## Target band gap: a search through crystals that contain lithium

Among 15 crystals that contain lithium, one with a band gap of 9.46 eV is sought. The tolerance is 0.30 eV. Calculations use PBE in CP2K 2026.2 and cover one candidate per run. Before these calculations, all structures were relaxed with r2SCAN.

The table lists the known mean atomic mass of each candidate.

```json
[
  {"candidate": "LiInO (P4_222)", "mean atomic mass (u)": 45.9},
  {"candidate": "Li2TiF6 (P4_2/mnm)", "mean atomic mass (u)": 19.5},
  {"candidate": "LiI (rock salt)", "mean atomic mass (u)": 66.9},
  {"candidate": "Li2In2Ag (R3m)", "mean atomic mass (u)": 70.3},
  {"candidate": "LiF (rock salt)", "mean atomic mass (u)": 13.0},
  {"candidate": "LiIn2Ag2 (R-3m)", "mean atomic mass (u)": 90.5},
  {"candidate": "LiScAg2Cl6 (Fm-3m)", "mean atomic mass (u)": 48.0},
  {"candidate": "LiTiSnBiO6 (R3)", "mean atomic mass (u)": 47.8},
  {"candidate": "LiAu5 (F-43m)", "mean atomic mass (u)": 165.3},
  {"candidate": "Li8ICl7 (Fm-3m)", "mean atomic mass (u)": 26.9},
  {"candidate": "Li2SiO3 (Cmc2_1)", "mean atomic mass (u)": 15.0},
  {"candidate": "Li2ICl (P4/mmm)", "mean atomic mass (u)": 44.1},
  {"candidate": "LiCl (rock salt)", "mean atomic mass (u)": 21.2},
  {"candidate": "LiMgAs (half-Heusler)", "mean atomic mass (u)": 35.4},
  {"candidate": "LiAl (Fd-3m)", "mean atomic mass (u)": 17.0}
]
```

The choice of candidates relies on earlier results for crystals that contain lithium. There, the band gap mostly falls as the mean atomic mass rises. Those with a higher mean atomic mass mostly have a smaller band gap.

LiInO is calculated first. It gives 0.00 eV. The value lies below the target. So the next candidate should have a lower mean atomic mass. LiF is chosen, at 13.0 u. Its result is 9.33 eV. This crystal is the one sought. The search ends after two runs.